The question is at which biaxial strain in the (001) plane the density of Al2Ga2BiAs3 (Pm) reaches 4.78 g/cm³, within 0.02 g/cm³. Calculations with PBE in GPAW 26.7.0 answer it. Runs are available only at -1.5, 0, +1.5 and +3 %.

The first setting is +1.5 %. It gives 4.89 g/cm³. So far the result is too high. Because stretching a crystal usually lowers its density, the search moved to +3 %. That run gave 4.78 g/cm³. This is within the tolerance of the target, so the search stops.